# Screening crystals of space group P3m1 by minimum direct gap

Among 12 crystals of space group P3m1, one with a minimum direct gap of 0.9 eV, within 0.1 eV, is sought. Each candidate gets a separate PBE calculation in ABINIT.

The table lists the volume per atom for each candidate, taken from earlier calculations.

```
candidate    volume per atom (Å³)
SiC                        10.679
Al2GaAs3                   23.578
Si3SnC4                    11.902
Al2GaP3                    20.889
Al2GaN3                    11.021
SrCeO3                     15.820
AlGaSbP                    25.080
CdHgS2                     26.456
Ti3Pt3SiGe2                17.633
Ga2InBN4                   11.371
MgCdSe2                    28.357
AlBSbP                     19.783
```

The choice draws on earlier results for crystals of space group P3m1: there, a larger volume per atom usually comes with a smaller minimum direct gap.

The first candidate is Al2GaN3, with a minimum direct gap of 2.8 eV. Since the result lies above the target, Al2GaAs3 comes next, with a larger volume per atom of 23.578 Å³. Its value is 0.9 eV. The search ends here. This crystal meets the target of 0.9 eV.